The question here is which biaxial strain in the (010) plane brings the minimum direct gap of PtBrCl (Cc) to 2.613 eV, within 0.005 eV. I ran HSE06@PBE in GPAW to find it. Before these calculations I relaxed the structures with rev-vdW-DF2. The available runs cover 0, +0.5, +1 and +1.5 % and nothing in between.

The run at +1.5 % comes out at 2.504 eV.

My first run used a setting at one end of the available range, and the value came out too low. That left only the settings on one side. I ran +0.5 % next, and it gave 2.576 eV.

By a linear estimate from the last two runs, the target lies near −0.01 %. I run the closest available setting, 0 %, and get 2.611 eV.

That is close enough, so no further runs were needed.